Target: a volume per atom of 21.9 Å³ ± 0.1 Å³ for TaCu3Se4 (P-43m). Runs with PBEsol in the unnamed plane-wave code vary the share of Se replaced by S until the target is met. Runs are possible only at 0, 25, 50, 75 and 100 %.

The first try uses 75 % and yields 20.5 Å³. The value is too low. To learn which way it moves, we run at 50 % as well and obtain 20.9 Å³.

The direction is right, but the step is too short. At 0 %, the value becomes 21.9 Å³. The result is close enough to the target of 21.9 Å³. The search stops here.